### Adjustment of biaxial strain in the (110) plane for a prescribed volume per atom of Si3N4 (Fd-3m)

Calculations with PET-OMAD-S in UPET 0.3.1 were used to determine the biaxial strain in the (110) plane at which the volume per atom of Si3N4 (Fd-3m) reaches 8.536 Å³, within 0.020 Å³. No settings other than -1.6, -0.8, 0, +0.8 and +1.6 % were considered in the calculations.

First, a run at 0 % is performed, giving 8.303 Å³.
The next run used +1.6 %, which gave 8.527 Å³. This setting was chosen on the side indicated by physics, since stretching a crystal usually gives it more volume and the preceding value was too low.
The deviation from the target is within the tolerance. The search was therefore closed.